## Finding the pressure that gives Si5Ge (I-4m2) the wanted volume per atom

We look for the pressure at which Si5Ge (I-4m2) has a volume per atom of 20.042 Å³, within 0.040 Å³, and run Tersoff calculations in LAMMPS 22 Jul 2025 to find it. We can run the calculations only at 0, 1, 2 and 4 GPa.

The first run, at 0 GPa, gives 20.436 Å³. The current value is too high. Physics tells us that pressure lowers the volume per atom. On that basis we pick 2 GPa next and get 20.024 Å³.

With this result inside the tolerance, the search is complete. An interpolation between the runs gives about 1.91 GPa for exactly 20.042 Å³.